Finding the pressure at which PtWS4 (P2/m) reaches a chosen lattice parameter b

Calculations with r2SCAN+rVV10 in the unnamed plane-wave code are used to find out which pressure brings the lattice parameter b of PtWS4 (P2/m) to 3.396 Å, to within 0.001 Å. No settings other than 0, 0.5, 1 and 1.5 GPa can be used in the calculations.

Starting at 0 GPa, the calculated value is 3.411 Å. Because pressure usually shortens the lattice parameters, and the value at this point is too high, it makes sense to move to 1 GPa. This run gave 3.401 Å. A linear estimate from the last two runs gives about 1.50 GPa. The next run is therefore made at 1.5 GPa, the nearest available setting, and gives 3.396 Å. This meets the target of 3.396 Å within the tolerance, and the search ends.